**H2C9S2I2N2 (P-1): lattice parameter a controlled by pressure**

We look for the pressure that brings the lattice parameter a of H2C9S2I2N2 (P-1) to 6.4583 Å, within 0.0200 Å, using rVV10 calculations in the unnamed plane-wave code. Only the settings 0, 2, 4 and 6 GPa are available for runs.

Starting at 0 GPa, the result is 6.6982 Å. 2 GPa is chosen next, because the value is too high and pressure usually shortens the lattice parameters. It gives 6.4696 Å. This lies within the tolerance of the target, so no further run is needed. Total: two runs.